**Share of In replaced by Al needed for a chosen lattice parameter a in InSe (C2/m)**

Which share of In replaced by Al brings the lattice parameter a of InSe (C2/m) to 3.8800 Å within 0.0100 Å? Runs with r2SCAN+D3(BJ) in the unnamed plane-wave code answer this. The search is limited to 0, 25, 50 and 75 %. Runs at other settings are not possible.

At 25 %, the first run gives 4.0020 Å. That is too high. We need a second point to see the trend and choose 75 %. The result is 3.8221 Å. A linear estimate from the last two runs points to about 59 %. We run the nearest setting, 50 %, and get 3.8773 Å. This meets the target: 50 % gives 3.8773 Å. The search took three runs.